# Tuning the maximum zone-centre phonon frequency without LO shift of CdSe (wurtzite) by biaxial strain in the (0001) plane

The task is to find the biaxial strain in the (0001) plane at which CdSe (wurtzite) has a maximum zone-centre phonon frequency without LO shift of 231.67 cm⁻¹, to within 0.50 cm⁻¹. The calculations use bond-order in LAMMPS. Only the settings -1.6, -0.8, 0, +0.8 and +1.6 % are available for runs.

The search begins at +0.8 %, with a result of 225.11 cm⁻¹. Since the value is too low and the direction is unknown, we try -0.8 %. This gives 231.57 cm⁻¹. The result lies within the tolerance, and the target of 231.67 cm⁻¹ is met after two runs.